LiF (rock salt): setting the volume per atom by means of pressure

The aim is to find the pressure at which the volume per atom of LiF (rock salt) reaches 7.675 Å³, within 0.030 Å³. This is determined by calculations with PBEsol in ABINIT 10.8.3. The set of admissible settings is restricted to 0, 1.5, 3, 4.5 and 6 GPa.

At 0 GPa, the starting point, the calculation returns 8.084 Å³. The present value is too high. As pressure lowers the volume per atom, the appropriate next setting is 3 GPa. The calculation at this setting gives 7.786 Å³.

From the last two points, a linear estimate puts the target at roughly 4.1 GPa. Using 4.5 GPa, the nearest available setting, the calculation gives 7.658 Å³. The target is met at 4.5 GPa, where the value is 7.658 Å³. This concludes the search after three runs.

For reference, all runs described above are summarised below in chronological order.

| pressure (GPa) | volume per atom (Å³) |
|---|---|
| 0 | 8.084 |
| 3 | 7.786 |
| 4.5 | 7.658 |